### Identifying, among crystals that contain gallium, a crystal with a specified band gap

The search covers 10 crystals that contain gallium, of which one with a band gap of 0.85 eV, to within 0.09 eV, is required. Each candidate is calculated individually with PBE in FLEUR. These calculations start from structures that had already been relaxed with PBEsol. Known values of the mean atomic mass for all candidates are collected in the table below.

| candidate | structure | mean atomic mass (u) |
|---|---|---|
| Al4GaN5 | R-3m | 25 |
| ScNbGa2 | Pmm2 | 69 |
| GaIn3P4 | Pmm2 | 67 |
| Ga3AlN4 | P3m1 | 37 |
| GaInAs2 | R3m | 84 |
| Sc2GaInSe6 | R3 | 75 |
| GaBiN2 | P4/mmm | 77 |
| ScGaSb2 | R-3m | 90 |
| Ga3Sb2As | P3m1 | 88 |
| Al3GaSb4 | P-43m | 80 |

Among crystals that contain gallium, a higher mean atomic mass has in earlier results mostly gone together with a smaller band gap. The search draws on this tendency. The search begins with Al4GaN5, whose band gap is calculated to be 3.25 eV. The result lies above the target. A candidate with a higher mean atomic mass is therefore selected, namely ScNbGa2, at 69 u, and its calculation yields 0.00 eV. Since the value falls short of the target, the next candidate should have a lower mean atomic mass. The choice falls on GaIn3P4 (67 u), which gives 0.81 eV. This crystal is therefore the one sought, and the search ends.